At what biaxial strain in the (010) plane does the minimum direct gap of Cd5SeS4 (Cm) come to 2.158 eV, within 0.010 eV? To answer this, we ran calculations with PBE0@PBE in GPAW at a sequence of settings. We took the crystal structures as relaxed earlier with r2SCAN. The set of settings we were able to run comprises 0, +1, +2 and +3 % and nothing else.

A first run at 0 % yielded 2.443 eV. Since the first result was too high and had come from a setting at the edge of the range, every remaining candidate lay on a single side of it. The search moved to +1 %, and this run gave 2.356 eV. A linear estimate from the latest two points places the target at roughly +3.3 %, and the run at the nearest setting, +3 %, returned 2.152 eV. This lies within the tolerance, so the search ended here after three runs.